A search was undertaken among 14 films with (001) faces for an electron affinity of 4.078 eV, within 0.100 eV. Candidates are treated individually, with PBEsol in Quantum ESPRESSO 7.5. Earlier calculations provide the band gap for every candidate, as set out in the following table.

<table>
<tr><th>candidate</th><th>crystal structure</th><th>film</th><th>band gap (eV)</th></tr>
<tr><td>Al2Ga2GeO8(001)</td><td>C2/m</td><td>22.9 Å</td><td>1.51</td></tr>
<tr><td>CaF2(001)</td><td>Pnma</td><td>13.9 Å</td><td>6.56</td></tr>
<tr><td>Te3Se2O10(001)</td><td>–</td><td>9 Å, Se at the surface</td><td>2.32</td></tr>
<tr><td>Sc3Ga2N5(001)</td><td>C2/m</td><td>14.8 Å</td><td>1.05</td></tr>
<tr><td>CaMgO4(001)</td><td>P2_1/c</td><td>10.3 Å</td><td>3.08</td></tr>
<tr><td>BeO(001)</td><td>P4_2/mnm</td><td>12.1 Å</td><td>5.52</td></tr>
<tr><td>Hf2N2O(001)</td><td>C2/c</td><td>7.2 Å</td><td>3.03</td></tr>
<tr><td>CaTe(001)</td><td>rock salt</td><td>12.6 Å</td><td>1.55</td></tr>
<tr><td>Si(001)</td><td>C2/m</td><td>20.4 Å, H-capped</td><td>0.50</td></tr>
<tr><td>Rb2CaH3F(001)</td><td>–</td><td>15 Å, F at the surface</td><td>2.92</td></tr>
<tr><td>NaClO4(001)</td><td>Cmcm</td><td>7.1 Å</td><td>5.65</td></tr>
<tr><td>PbSe(001)</td><td>rock salt</td><td>6.1 Å</td><td>1.13</td></tr>
<tr><td>BiPO4(001)</td><td>Cmcm</td><td>14.4 Å</td><td>3.76</td></tr>
<tr><td>NaBr(001)</td><td>rock salt</td><td>11.9 Å</td><td>4.22</td></tr>
</table>

Earlier results for films with (001) faces show that those with a larger band gap mostly have a smaller electron affinity, and this guides the choice of candidates.

The first candidate is NaBr(001), whose electron affinity comes out as 2.177 eV. As the value is too low, the search moved to a smaller band gap, taking CaTe(001) (1.55 eV). The outcome was 3.140 eV. The last result is too low, so a crystal with a smaller band gap was taken next: Si(001), with a band gap of 0.50 eV. It gave 4.132 eV. As this agrees with the target of 4.078 eV, the crystal in question is the one sought, found after three runs.